Screening crystals of two elements for a target mean nearest-neighbour distance

The task is to find, among 8 crystals of two elements, a crystal whose mean nearest-neighbour distance is 2.20 Å within 0.02 Å. Each candidate is computed in turn with SevenNet-0 in SevenNet 0.13.0.

We start from the mean atomic mass, which is known for all candidates:

| candidate | mean atomic mass (u) |
|---|---|
| TaSi2 (I4/mmm) | 79.04 |
| TaPd (R-3m) | 143.69 |
| NbO (Pm-3m) | 54.45 |
| Zr3Mo2 (R-3m) | 93.11 |
| NiRu5 (P-6m2) | 94.01 |
| SnC (P6_3mc) | 65.36 |
| NbZn3 (Cu3Au type) | 72.26 |
| TaW (P4/nmm) | 182.39 |

Since earlier results for crystals of two elements show that a higher mean atomic mass mostly comes with a larger mean nearest-neighbour distance, the mean atomic mass serves as a guide. We begin with TaPd and obtain 2.86 Å. To bring the result down, the search picks a crystal with a lower mean atomic mass: NbO (54.45 u). It gives 2.13 Å. By a straight line through the two latest results, the target lies near a mean atomic mass of 63.01 u. Trying SnC (65.36 u) gives 2.20 Å. Since this crystal meets the target, the search is complete after three runs.